# A search among crystals that contain silicon for a given minimum direct gap

To identify which of 11 crystals that contain silicon has a minimum direct gap of 4.091 eV, within 0.200 eV, candidates are calculated singly with PBE in Quantum ESPRESSO. Prior to these calculations, the structures were relaxed with r2SCAN.

For every candidate, the mean atomic mass is known in advance, as listed here.

| candidate | structure | mean atomic mass (u) |
|---|---|---|
| CsRbSiI5Br | Imm2 | 106.76 |
| Zr3SiO8 | P-43m | 35.81 |
| SiO2 | P3_221 | 20.03 |
| CrSi2 | P6_222 | 36.06 |
| Tl6SiGeF14 | Cmmm | 72.41 |
| HfSiC2 | R3m | 57.65 |
| Si3N4 | Fd-3m | 20.04 |
| Si3Ge | Cmcm | 39.22 |
| SiO2 | P4_12_12 | 20.03 |
| Si3GeO8 | P-4 | 23.74 |
| Si3As3N | P6_3/m | 46.15 |

As a guide, earlier data on crystals that contain silicon show that the minimum direct gap is mostly smaller for those whose mean atomic mass is higher. The first candidate is SiO2 (P3_221), with a calculated minimum direct gap of 6.253 eV. With the result too high, the search turns to a higher mean atomic mass. Si3As3N, with 46.15 u, gives 1.224 eV. A straight line through the last two results puts the target at a mean atomic mass of about 31.26 u. Of the remaining candidates, Zr3SiO8 comes nearest (35.81 u) and gives 3.958 eV. The result agrees with the target of 4.091 eV within the tolerance. The search ends with this crystal.